Search over share of Ge replaced by Si for a target volume per atom in Ge (diamond)

Goal: find the share of Ge replaced by Si at which the volume per atom of Ge (diamond) reaches 22.08 Å³, within 0.10 Å³. We run MACE-MPA-0 calculations in MACE. The only settings we can calculate are 0, 37.5, 62.5, 75 and 100 %.

The run at 0 % gives 23.38 Å³. The first run sits at an end of the available settings and comes out too high. That leaves settings on one side only. Next is 37.5 %, which gives 22.05 Å³. That lies close enough to 22.08 Å³, and the search ends after two runs. Between the runs, interpolation places exactly 22.08 Å³ at roughly 36.7 %.